### Matching of a target lattice parameter b within a set of crystals of space group Pm that contain nitrogen

Among 9 crystals of space group Pm that contain nitrogen, the one with a lattice parameter b of 3.3307 Å, within 0.0100 Å, is sought. The lattice parameter b is calculated for one candidate at a time with PET-OMAD-S+D3(BJ) in UPET.

The candidates are listed below together with their mean atomic masses, which are known in advance.

```
candidate   mean atomic mass (u)
TiSiGeN4                    29.2
Si5PbN8                     32.8
YAlGa2N4                    38.9
Si5SnN8                     26.5
Al7InN8                     26.0
ScAlGa2N4                   33.4
AlGaIn2N4                   47.8
ScAl3In4N8                  43.6
Si5GeN8                     23.2
```

For crystals of space group Pm that contain nitrogen, a higher mean atomic mass has been found in earlier results to go mostly with a larger lattice parameter b, and the selection was guided accordingly. A first calculation is performed for ScAlGa2N4 and yields a lattice parameter b of 3.2192 Å. As the value falls short of the target, a candidate with a higher mean atomic mass is chosen, namely YAlGa2N4 (38.9 u), which yields 3.2868 Å. A straight line through the last two results places the target at a mean atomic mass of about 42.5 u. Of the remaining candidates, ScAl3In4N8 (43.6 u) comes closest and gives 3.3318 Å. This crystal is thus the one sought, and no further candidates were calculated. In total, three runs were made.